We sought, among 11 crystals of the CsCl type that contain silicon, a crystal with a volume per atom of 16.3 Å³ to within 0.4 Å³. Candidates were calculated one after another with PET-OMAD-S using UPET 0.3.1. The candidates and their previously known mean atomic mass are as follows.

| candidate | mean atomic mass (u) |
|---|---|
| FeSi | 41.97 |
| OsSi | 109.16 |
| SiSn | 73.40 |
| RuSi | 64.58 |
| PtSi | 111.58 |
| WSi | 105.96 |
| MnSi | 41.51 |
| SiPb | 117.64 |
| PdSi | 67.25 |
| CuSi | 45.82 |
| IrSi | 110.15 |

Earlier results establish a tendency within crystals of the CsCl type that contain silicon: those with a higher mean atomic mass mostly have a larger volume per atom. The candidates were chosen with this in mind.

We began with OsSi, for which the volume per atom is 12.6 Å³.

As the result falls short of the target, we turned to a crystal with a higher mean atomic mass, namely SiPb (117.64 u), which yields 23.0 Å³.

Fitting a straight line to the last two points, the target corresponds to a mean atomic mass near 112.18 u. PtSi, at 111.58 u, is the nearest candidate left and yields 14.2 Å³.

The search concluded without a match. On the basis of the results obtained and the rule that guided the selection, the desired crystal should have a mean atomic mass between 111.58 u and 117.64 u, but none of the untried candidates falls within this interval. The closest result was that of PtSi, at 14.2 Å³.